## Worked example: searching crystals that contain tellurium for a target effective electron mass

We are looking for an effective electron mass of 0.43 mₑ, within 0.02 mₑ, among 12 crystals that contain tellurium. The effective electron mass is calculated for one crystal at a time, with r2SCAN in VASP. Keep in mind that the geometries come from an earlier relaxation with r2SCAN+rVV10.

From earlier calculations we already know the minimum direct gap of every candidate:

| candidate | structure | minimum direct gap (eV) |
|---|---|---|
| Pb4Sb2Te2S5 | R-3m | 0.47 |
| Ge2Bi2Te5 | P-3m1 | 0.81 |
| GeSnBi4Te8 | C2/m | 0.77 |
| Ge3PbTe4 | Pm | 0.76 |
| Sc2TeSe2 | R3m | 1.39 |
| ScGeBiTe4 | R3m | 0.94 |
| MoTeSe | Cm | 0.91 |
| GeSnSb4Te8 | C2/m | 0.40 |
| Sc2GeTe4 | I-4m2 | 0.49 |
| GeBi3SbTe7 | P3m1 | 0.66 |
| As2Te2Se | R-3m | 0.65 |
| W2Te3S | Cm | 1.12 |

To choose the next candidate, we use a trend from earlier results for crystals that contain tellurium: where the minimum direct gap is larger, the effective electron mass is mostly larger too.

1. As a first try we take W2Te3S. The calculated effective electron mass is 0.63 mₑ.
2. Too high a result points to a smaller minimum direct gap, and MoTeSe, at 0.91 eV, is calculated next, yielding 0.78 mₑ.
3. Contrary to what we expected, MoTeSe is further from the target. Clearly, more than the minimum direct gap matters. Since the result exceeds the target, the next candidate has a smaller minimum direct gap. This is Sc2GeTe4 (0.49 eV), which gives 0.44 mₑ.

This crystal fits the target, and the search is done.